The question is which of 8 crystals that contain hafnium has a longitudinal speed of sound of 5.81 km/s, within 0.07 km/s. The longitudinal speed of sound is calculated with MACE-MPA-0 in MACE 0.3.16, one candidate at a time.

The table below lists the candidates together with their volume per atom, taken from earlier calculations.

| candidate | structure | volume per atom (Å³) |
|---|---|---|
| MgHf2ZnO6 | R3 | 11.9 |
| HfAl3 | Cu3Au type | 16.9 |
| Hf2NbWO8 | P1 | 11.7 |
| HfO2 | Pca2_1 | 11.2 |
| ZrHfO4 | I-4m2 | 14.6 |
| HfTiPb2O6 | Fm-3m | 13.4 |
| HfSn3Se4S4 | R-3m | 26.0 |
| HfCu | CsCl type | 16.9 |

For crystals that contain hafnium, earlier calculations indicate that the longitudinal speed of sound is mostly lower where the volume per atom is larger. The search made use of this.

A calculation for HfTiPb2O6, the first candidate, yields 5.02 km/s. The value being too low, the search turns to HfO2, which has a smaller volume per atom (11.2 Å³). Its calculated value is 5.79 km/s. Its result meets the target of 5.81 km/s within the tolerance, which identifies it as the crystal sought.